# Finding the biaxial strain in the (0001) plane that gives RuMo (WC type) a set density of states near the Fermi level

PBE calculations in Elk 10.4.9 are used to find the biaxial strain in the (0001) plane at which RuMo (WC type) has a density of states near the Fermi level of 0.89 states/eV per atom, to within 0.01 states/eV per atom. The calculations used structures previously relaxed with PBEsol. Calculations can be done at -0.8, 0, +0.8 and +1.6 % only.

Initial setting +0.8 % gives 0.94 states/eV per atom.

This is too high, but one point gives no direction. Trying -0.8 %, which gives 0.85 states/eV per atom.

From a linear estimate, the target lies at about -0.09 %. Running the nearest setting, 0 %: 0.89 states/eV per atom.

That is near enough to 0.89 states/eV per atom, so the search ends after three runs.